Determination of the biaxial strain in the (001) plane that yields a prescribed band gap in SiGeO4 (Cmmm)

The aim is a band gap of 2.730 eV for SiGeO4 (Cmmm), with a tolerance of 0.030 eV. The required biaxial strain in the (001) plane is located by a series of LDA calculations in FLEUR MaX-R8.1. The crystal structures had previously been relaxed with PBEsol. The settings considered here are restricted to -2, -1, 0, +1 and +2 %.

An initial run is made at −2 % and results in 3.160 eV.

Since the result at the outermost setting already exceeded the target, only settings on one side were left. The calculation was then repeated with 0 %, which gave 2.874 eV.

A straight line through the last two runs reaches the target at about +1.0 %. The nearest available setting, +1 %, gives 2.748 eV.

The result is therefore sufficiently close to the target of 2.730 eV, and no further runs were needed.